This section determines, by HSE06 calculations in the unnamed code, the biaxial strain in the (001) plane for which the minimum optical phonon frequency of InWO4 (Cmmm) is 104.55 cm⁻¹, within 0.50 cm⁻¹. The admissible settings for a run are limited to 0, +1, +2 and +3 %.

The first run, at +3 %, gives 107.03 cm⁻¹.

At the limit of the range the value obtained was higher than required. The search therefore moves inward to +1 %, for which the calculation gives 101.63 cm⁻¹.

Drawing a straight line through the two latest results gives about +2.1 % for the target. The run is made at +2 %, the nearest available setting, and yields 104.72 cm⁻¹.

This satisfies the tolerance. In total the search comprised three runs.